## Searching films with (10-11) faces for a target surface energy

This exercise looks for a surface energy of 1.739 J/m², within 0.040 J/m², among 8 films with (10-11) faces. Candidates are run one after the other with PET-OMat-S in UPET. Previous calculations provide the mean nearest-neighbour distance of each candidate. The table lists them.

| candidate | crystal structure | film | mean nearest-neighbour distance (Å) |
|---|---|---|---|
| MoB2(10-11) | P6/mmm | 8.2 Å | 1.909 |
| FeCu4(10-11) | R-3m | 6.6 Å | 2.478 |
| AgAu(10-11) | R-3m | 5.0 Å | 2.810 |
| NaIn2(10-11) | P6/mmm | 5.5 Å | 3.134 |
| Ni2Cu3(10-11) | R-3m | 6.5 Å | 2.440 |
| Cu(10-11) | hcp | 9.8 Å | 2.527 |
| Co6MoSi6(10-11) | P6/mmm | 3.7 Å | 2.233 |
| PdRh(10-11) | R-3m | 9.3 Å | 2.669 |

Earlier results for films with (10-11) faces suggest a rule. Those with a larger mean nearest-neighbour distance mostly show a lower surface energy, and this steers the choice.

We start with Ni2Cu3(10-11) and obtain a surface energy of 2.024 J/m².

Since the value is above the target, the next choice is PdRh(10-11), whose mean nearest-neighbour distance is larger at 2.669 Å. The result is 1.764 J/m².

The search ends with this crystal, which meets the target after two runs.